Finding the biaxial strain in the (0001) plane that gives AuPd (R-3m) a chosen Fermi velocity

For AuPd (R-3m), we search for the biaxial strain in the (0001) plane that brings the Fermi velocity to 5.12 ×10⁵ m/s, accepting any result within 0.02 ×10⁵ m/s. All runs use PBEsol in VASP. Runs are available at -1, -0.5, 0, +0.5 and +1 % and at no other settings.

Starting at 0 %, we get a result of 5.05 ×10⁵ m/s.

This is too low. With a single run we cannot tell which direction to move, so a second run is made at -0.5 %. It gives 5.16 ×10⁵ m/s. We therefore have to stop without a setting that meets the target. The results for -0.5 % and 0 % bracket the target of 5.12 ×10⁵ m/s, but both miss the tolerance. -0.5 % comes closest, giving 5.16 ×10⁵ m/s. A straight line between the two results crosses the target at about -0.32 %.